Goal: a minimum direct gap of 0.93 eV, within 0.03 eV, among 9 crystals of space group P3m1. Method: PBE+D4 in CP2K 2026.2, applied to one candidate after another. Before these calculations, all structures had been relaxed with PBE+D3(BJ). Each candidate's mean atomic mass is known in advance, as follows:

| candidate | mean atomic mass (u) |
|---|---|
| AlGa2InSe4 | 74.6 |
| Ga2TeSe | 86.5 |
| InSbPN | 70.4 |
| Ga4Te2SeS | 80.6 |
| Al4Te2SeS | 59.3 |
| Ga3InSe2S2 | 68.3 |
| GaIn3Se3S | 85.4 |
| Ga4TeSe3 | 80.4 |
| GaInSeS | 73.9 |

For crystals of space group P3m1, mean atomic mass and minimum direct gap tend to move in opposite directions. A higher mean atomic mass mostly means a smaller minimum direct gap. This trend steers the search. The search begins with GaInSeS, which gives 0.49 eV. Below the target, so we move to a lower mean atomic mass. Al4Te2SeS (59.3 u) yields 1.27 eV. Drawing a straight line through the last two results gives about 65.7 u for the mean atomic mass. Of those left, Ga3InSe2S2 (68.3 u) is nearest: 0.93 eV. This crystal is the one sought. The search took three runs.